Target: a volume per atom of 11.01 Å³ for AlGa2N3 (Cc), within 0.03 Å³. Setting varied: biaxial strain in the (001) plane. Method: PBE in VASP. The data set covers -3, -2, -1 and 0 % and no other settings.

At 0 %, the first run gives 11.38 Å³. Because stretching a crystal usually gives it more volume, a value that is too high calls for a move to -1 %. The run with -1 % gives 11.20 Å³. A straight line through the last two runs reaches the target at about -2.1 %. The nearest available setting is -2 %. It gives 11.02 Å³. The target is met within the tolerance. The search ends after three runs.